Target mean nearest-neighbour distance of LaMnCo (Imma): scan over biaxial strain in the (001) plane

The task was to find the biaxial strain in the (001) plane at which the mean nearest-neighbour distance of LaMnCo (Imma) reached 2.7508 Å, within 0.0040 Å. This was answered with calculations using PET-OMat-S in UPET. The available settings were -3, -1.5, 0, +1.5 and +3 %, and no runs were made at other values.

The search began with a run at 0 % and a result of 2.7258 Å. This came out too low, but one run alone did not show the direction, so a second run followed at +1.5 %, giving 2.6988 Å. A linear estimate from the last two runs put the target at about -1.4 %, so we ran at -1.5 %, the closest setting available. It gave 2.7325 Å. A straight line through the last two runs reached the target at about -3.1 %. The nearest available setting was -3 %, which gave 2.7530 Å. That result was close enough to 2.7508 Å, so the search stopped after four runs.